Screening of crystals of three elements for a target minimum direct gap

Among 13 crystals of three elements, a crystal with a minimum direct gap of 1.075 eV within 0.050 eV is sought. The candidates are calculated one after another with optB88-vdW in CP2K. The geometries used here had been obtained beforehand by relaxation with r2SCAN+D3(BJ). The table below lists the known mean atomic mass of each candidate.

```
candidate	structure	mean atomic mass (u)
Mo2Se3S	Pmn2_1	76.81
WAsBr	P6_3mc	112.89
AlGa2N3	P-3m1	34.74
Ga5InTe6	Cm	102.42
W2Se3S	Pmc2_1	106.11
W2TeSe3	P3m1	122.03
AgNO2	Imm2	38.47
Sb2S2O	C2/m	64.73
GaB3N4	C2/m	19.77
W2MoS6	Cm	72.89
Bi3SbTe6	Pm	151.43
MoSeS	P-6m2	68.99
SrPbF4	P4/nmm	61.80
```

Earlier results indicate that, within crystals of three elements, the minimum direct gap mostly falls as the mean atomic mass rises: those with a higher mean atomic mass have a smaller minimum direct gap. The search was directed on this basis. The first crystal examined is AgNO2, and its minimum direct gap is 1.587 eV. The value is too high, and SrPbF4, having a higher mean atomic mass of 61.80 u, is therefore examined. It gives 4.319 eV. The rule of thumb is not borne out by SrPbF4, whose result lies further from the target. Factors other than the mean atomic mass are evidently involved, and further candidates are calculated. To lower the result, a crystal with a higher mean atomic mass is selected: Bi3SbTe6 (151.43 u). Its calculation yields 0.391 eV. A straight-line estimate through the latest two results gives a mean atomic mass of about 135.82 u. Of the candidates not yet calculated, W2TeSe3 lies nearest, at 122.03 u, and yields 1.075 eV. This crystal is therefore the one that was sought, and the search was concluded after four runs.